Which of 9 crystals that contain tin has a c-axis lattice thermal conductivity at 300 K of 7.82 W/(m K), within 0.50 W/(m K)? The c-axis lattice thermal conductivity at 300 K is calculated for one candidate at a time with PBEsol in the unnamed code. Previous calculations have determined the transverse speed of sound of each candidate. These values are collected in the table below.

```
candidate           transverse speed of sound (km/s)
Si5Sn (P3m1)                                    3.77
Ba3HfSn2O9 (P-3m1)                              3.59
Zn2GeSnAs4 (I-4)                                2.55
CdAg2SnTe4 (I-42m)                              1.49
CdSnAs2 (I-42d)                                 2.06
MgAg2SnS4 (I-42m)                               1.86
SnPb6Te7 (R-3m)                                 1.86
Ge11Sn3 (R3m)                                   2.58
Ba3TiSn2O9 (P-3m1)                              3.83
```

Earlier results for crystals that contain tin show that those with a higher transverse speed of sound mostly have a higher c-axis lattice thermal conductivity at 300 K. The next candidate is chosen with this in mind.

1. The search begins with SnPb6Te7, which gives 1.90 W/(m K).
2. Since the value is too low, a candidate with a higher transverse speed of sound is chosen next. This is Zn2GeSnAs4, whose transverse speed of sound is 2.55 km/s, and its result is 14.53 W/(m K).
3. By a straight line through the two latest results, the target lies near a transverse speed of sound of 2.18 km/s. So next is CdSnAs2, at 2.06 km/s: 7.94 W/(m K).

This crystal is the one that was looked for, so the search ends here.